Target: a mean nearest-neighbour distance of 2.45 Å, within 0.03 Å. Candidates: 10 crystals of space group P3m1. Method: vdW-DF-C09 in SIESTA, one candidate at a time.

The mean atomic mass is already known for each candidate:

```
candidate	mean atomic mass (u)
Nb2SeS3	60.2
BaCd2TeC	100.4
ZrGaIn7Se7	94.8
TaMoN2	76.2
SrGaGeH	57.7
ZnHgO2	74.5
Ag9Pd5	107.4
MgZn5O6	37.3
MgZn2O3	33.8
Zr2TeS3	67.7
```

The choice follows a trend seen in earlier results for crystals of space group P3m1. When the mean atomic mass is higher, the mean nearest-neighbour distance is mostly larger too. First candidate: MgZn2O3. Result: 1.98 Å. The result is below the target. Next is Zr2TeS3, whose mean atomic mass is higher, at 67.7 u. It gives 2.61 Å. By a straight line through the last two points, the target lies at a mean atomic mass near 59.1 u. We pick Nb2SeS3, with 60.2 u. It gives 2.49 Å. The last two results give a linear estimate: a mean atomic mass of about 57.7 u. Of the candidates left, SrGaGeH is closest, at 57.7 u. It gives 2.13 Å. After four runs, the search stopped without a hit. The expected range for the mean atomic mass is 57.7 u to 60.2 u. This follows from the results and the rule used to pick candidates. No untried candidate is inside this range. The best result was 2.49 Å, for Nb2SeS3.